Which of 11 crystals that contain zirconium reaches a minimum direct gap of 5.360 eV, within 0.100 eV? We compute candidates one by one using HSE06 in VASP 6.6.1. The volumes per atom of the candidates come from earlier calculations and are listed below.

```
candidate,volume per atom (Å³)
ZrO2 (Pbcn),12.4
ZrSnS4 (P-4m2),23.7
Ba2ZrO4 (I4/mmm),16.8
Ba2ZrHfO6 (Fm-3m),14.6
Zr2HfSiC4 (P3m1),14.7
MgZrAlIr (F-43m),16.4
ZrPdSn (half-Heusler),21.2
ZrO2 (P2_1/c),11.7
SrZrO3 (R-3c),13.9
SrZrN2 (R-3m),14.5
ZrGeO3 (cubic perovskite),13.7
```

Within crystals that contain zirconium, earlier results show that a larger volume per atom mostly means a smaller minimum direct gap. The search relies on this rule for these crystals only. ZrSnS4 goes first, with a minimum direct gap of 1.814 eV. We need a higher value and turn to MgZrAlIr, with a smaller volume per atom of 16.4 Å³. It returns 2.030 eV. Below target, so a smaller volume per atom is next: ZrO2 (P2_1/c) (11.7 Å³) gives 5.360 eV. The result meets the target of 5.360 eV, so this crystal is the answer.